This memo records a search for the uniaxial strain along z at which Os (hcp) has a shortest interatomic distance of 2.617 Å, within 0.004 Å, using PBEsol in the unnamed plane-wave code. Runs are available only at the following settings: -3, -2.5, -2, -1.5, -1, -0.5, 0, +0.5, +1, +1.5, +2, +2.5 and +3 %.

Run 1 at 0 %: 2.669 Å.

Status: too high. Because stretching a crystal usually moves its atoms apart, the search moves to −3 %, which yields 2.617 Å.

The target of 2.617 Å is met within tolerance, and the search stops here.